## The strain along [11-20] under uniaxial stress at which ScAlN2 (R-3m) reaches a target volume per atom

Calculations with PET-OMat-S in UPET locate the strain along [11-20] under uniaxial stress at which the volume per atom of ScAlN2 (R-3m) comes to 10.077 Å³, accepting a deviation of 0.010 Å³. We compute this quantity only at 0, +1, +2 and +3 %.

At +1 %, the calculation yields 10.042 Å³. So far the value is too low. The known trend that stretching a crystal usually gives it more volume points toward +3 %, and the run there produces 10.163 Å³.

From a linear estimate, the target lies at about +1.6 %. The nearest setting we can use is +2 %, and it yields 10.101 Å³. The results for +1 % and +2 % enclose the target of 10.077 Å³, but the available settings do not allow a closer approach. The nearest result comes from +2 % and equals 10.101 Å³. Linear interpolation gives an estimate of about +1.6 % for the target.